Target: lattice parameter a of MgCdS2 (P3m1) at 3.96 Å ± 0.01 Å. Variable: pressure. Method LDA, program Quantum ESPRESSO 7.5. Runs are available only at 0, 2, 4 and 8 GPa.

First run at 0 GPa gives 4.03 Å.

Because pressure usually shortens the lattice parameters, a value that is too high calls for a step toward 4 GPa. Run at 4 GPa: 3.96 Å. The result is close enough to 3.96 Å. Search ends.